The task is to find the uniaxial strain along z at which SrTiO3 (cubic perovskite) has a pressure of 3.4 GPa, to within 0.2 GPa. The calculations use PBE in the unnamed plane-wave code. The calculations can be set up for the following settings and no others: -3, -2.4, -1.8 and -0.6 %.

A first run at -0.6 % returns 1.1 GPa. So far the result is too low. We know that stretching a crystal lowers the pressure in it. This points to -2.4 % as the next setting, which gives 4.5 GPa. A straight line through the last two points hits the target at about -1.82 %. At -1.8 %, the closest available, we obtain 3.3 GPa. The result lies within the tolerance, and the target of 3.4 GPa is met after three runs.